# Locating the pressure that yields the required density in Ga6In2Te3Se5 (P3m1)

The density of Ga6In2Te3Se5 (P3m1) is calculated at several values of pressure with r2SCAN+D3(BJ) in VASP, until it reaches 5.48 g/cm³ to within 0.02 g/cm³. The settings open to calculation are limited to 0, 0.5, 1 and 2 GPa.

The first run, at 0.5 GPa, gives 5.39 g/cm³. At this stage the result is too low. It is known that pressure raises the density, so the search moved to 2 GPa, which gave 5.62 g/cm³. A linear estimate from the last two runs puts the target at roughly 1.09 GPa. The closest setting available is 1 GPa, and it gives 5.47 g/cm³. The result is within the tolerance, and no further runs are needed.